**Selection of a crystal from crystals of space group I-4 by its volume per atom**

This search covers 11 crystals of space group I-4. It looks for a volume per atom of 22.694 Å³, within 0.600 Å³. Each run is a PET-MAD-S 1.6 calculation in UPET for a single candidate. The following table gives each candidate with its mean atomic mass, known beforehand.

```
candidate   mean atomic mass (u)
ZnCdPb2As4                   111
AlGa4N5                       38
ZnCdSn2Sb4                   113
Ga2CdTe4                     109
ZnCu2SiS4                     44
K2CdSiSe4                     67
La4ZnHgSe8                   104
HfZnCu2Se4                    86
MgCdGe2P4                     51
AlGaCu2S4                     44
Li2AlInTe4                    83
```

Earlier results for crystals of space group I-4 show a trend. Those with a higher mean atomic mass mostly have a larger volume per atom. This guides the choice of candidates. The first calculation is for AlGa4N5. The result is 11.180 Å³. The value lies below the target. So the next candidate should have a higher mean atomic mass. Li2AlInTe4 is chosen, at 83 u. Its result is 31.571 Å³. By a straight line through the last two points, the target needs a mean atomic mass of about 63 u. Of the remaining crystals, K2CdSiSe4 is closest with 67 u. It yields 29.836 Å³. The value lies above the target. So the next candidate should have a lower mean atomic mass. ZnCu2SiS4 is chosen, at 44 u. Its result is 17.937 Å³. The last two results define a straight line. It reaches the target near a mean atomic mass of 53 u. MgCdGe2P4 is the nearest candidate left, at 51 u. It gives 22.339 Å³. This crystal is the one sought. The search ends after five runs.